### Search for the biaxial strain in the (0001) plane that gives BaLiP (P-62m) a target density

At which biaxial strain in the (0001) plane does BaLiP (P-62m) have a density of 3.747 g/cm³? A deviation of up to 0.006 g/cm³ is accepted. The search uses MACE-MPA-0 calculations run in MACE. The set of accessible settings is limited to 0, +0.8, +1.6 and +2.4 %.

The first run is made at 0 %. It gives 3.787 g/cm³. Status: the value is too high. Known relation: stretching a crystal usually lowers its density. Next setting: +0.8 %. Result: 3.747 g/cm³. The tolerance is met. The search concludes with two runs in total.